### Finding the share of Ga replaced by In that gives AlGa5P6 (Pm) the wanted lattice parameter c

The aim here is to find the share of Ga replaced by In at which AlGa5P6 (Pm) has a lattice parameter c of 10.18 Å, within 0.03 Å. The calculations use PBE in VASP 6.6.1. The available runs cover 0, 40, 60, 80 and 100 %, and nothing in between or beyond.

Starting at 60 %, we get 9.92 Å.

The target is higher than that, but one point isn't enough to know which way to go. A run at 100 % gives 10.18 Å. This lands within the tolerance around the target of 10.18 Å, so no further runs are needed.